Selecting from crystals that contain scandium by elastic constant C11

Task: among 11 crystals that contain scandium, find one whose elastic constant C11 is 387.8 GPa, within 10.0 GPa. The elastic constant C11 comes from PET-OMat-S calculations in UPET, done one at a time.

Known values of the formation energy, from earlier calculations, are listed for each candidate below.

| candidate | formation energy (eV/atom) |
|---|---|
| ScHfAl (P4/nmm) | −0.1896 |
| Sc4AlN5 (I4/m) | −1.7548 |
| ScInN2 (I-42d) | −0.8095 |
| Sc2FeSe4 (spinel) | −1.1932 |
| ScAl3N4 (Pm-3m) | −1.2945 |
| ScAl2GaN4 (P4mm) | −1.0576 |
| La3ScAg4 (Im-3m) | −0.2240 |
| ScHfMn4 (F-43m) | −0.2310 |
| Sc2Al2Sn (P4/mbm) | −0.4316 |
| NaScInHg (P4/nmm) | −0.2473 |
| Sc5NiAg4 (P4/mmm) | −0.3224 |

Previous results for crystals that contain scandium suggest a link: a higher formation energy mostly comes with a lower elastic constant C11. The choice of candidates follows this.

1. First comes ScInN2, with an elastic constant C11 of 162.4 GPa.
2. Too low. The search moves to a lower formation energy and takes Sc4AlN5 (−1.7548 eV/atom). Its result is 382.9 GPa.

This is the crystal the search was aiming for.